The aim was to find the biaxial strain in the (001) plane at which the volume per atom of SiGeO4 (C2) reached 15.41 Å³ within 0.03 Å³. This was determined from PET-MAD-S 1.6 calculations in UPET 0.3.1. The grid of settings comprised -0.75, 0, +0.75 and +1.5 % only.

The search began at +0.75 %, where the value was 15.63 Å³.

The run so far had given a value that was too high. The next setting, 0 %, was taken on the side indicated because stretching a crystal usually gives it more volume. It yielded 15.42 Å³.

This agreed with the target of 15.41 Å³ within the tolerance, and no more runs were needed after two runs.